Target lattice parameter a of MgGeAs2 (I-42d): scan over pressure

This search looked for the pressure at which MgGeAs2 (I-42d) had a lattice parameter a of 5.9329 Å, within 0.0050 Å. All runs used PBEsol in the unnamed plane-wave code. The available settings were 0, 1.5, 3 and 4.5 GPa, and no runs were made at other values.

Starting at 0 GPa, the calculation returned 5.9705 Å. Because pressure usually shortens the lattice parameters, a value that was too high pointed towards 1.5 GPa. The run at 1.5 GPa gave 5.9309 Å.

That result was close enough to 5.9329 Å, so the search stopped after two runs. By interpolating between the runs, we estimated that exactly 5.9329 Å lay at about 1.42 GPa.